You wanted to know what thickness of a film with (001) faces brings the surface energy of CaC2 (Cmcm) to 0.53 J/m², give or take 0.01 J/m². I ran SevenNet-l3i5 calculations in SevenNet to find out. The calculations can only be run at 4.8, 7.1, 9.5 and 11.9 Å.

I started at 4.8 Å, which gave 0.66 J/m².

The first run used a setting at one end of the range, and its result was too high. That leaves only the settings on one side, so I tried 9.5 Å next, which gave 0.48 J/m².

With the target somewhere between the values at 4.8 Å and 9.5 Å, the obvious next step was a run at 7.1 Å. It came out at 0.53 J/m².

That falls within the tolerance, so no further runs were needed.